# Screening films with (010) faces for a target electron affinity

Using PBEsol in the unnamed code, I went through 12 films with (010) faces one at a time to find one with an electron affinity of 4.5 eV, allowing 0.1 eV.

I started from the band gap values that earlier calculations had produced for the candidates:

```
candidate,crystal structure,film,band gap (eV)
Ag2SnTe2Se(010),Cmc2_1,6.7 Å,0.74
Al3SbAsP(010),Cm,8.2 Å,0.99
Zn4CdTeSe4(010),Imm2,6.2 Å,1.11
Ba2ZnAsN(010),P2_1/m,4.1 Å,0.88
CuPbAsO4(010),P-1,11.4 Å,2.02
BaMgF4(010),Cmc2_1,21.9 Å,6.68
Ge3Sn3Te3SeS2(010),Cm,6.2 Å,0.45
AlBP2(010),Cm,6.6 Å,0.85
LaSi(010),Pnma,4.0 Å,0.24
ScAlN2(010),Pna2_1,10.3 Å,2.41
Si6P2N4O3(010),–,"8 Å, P at the surface",1.40
ScAlIn2N4(010),Cm,3.4 Å,1.75
```

I relied on a trend seen in earlier results for films with (010) faces: a larger band gap mostly came with a smaller electron affinity. The search began with Si6P2N4O3(010), for which I got 4.0 eV. Since the value was too low, I went for Ag2SnTe2Se(010), with a smaller band gap of 0.74 eV. It came out at 4.5 eV. That matched the target of 4.5 eV within the tolerance, which made this crystal the answer.